Locating the thickness of a film with (110) faces at which GeSe2 (I-42d) attains a given mean nearest-neighbour distance

A series of PBE calculations in GPAW was undertaken to establish the thickness of a film with (110) faces at which the mean nearest-neighbour distance of GeSe2 (I-42d) lies within 0.002 Å of 2.355 Å. Calculations can be carried out only at the following settings: 8.5, 10.7, 12.8 and 15 Å.

The initial run was made at 12.8 Å and produced 2.346 Å. This value is too low, and a single run does not show in which direction to proceed. A second run was therefore made at 10.7 Å, giving 2.336 Å. The last step went in the wrong direction, so the next run was made on the other side, at 15 Å. It gave 2.354 Å. The search is therefore complete, having required three runs in total.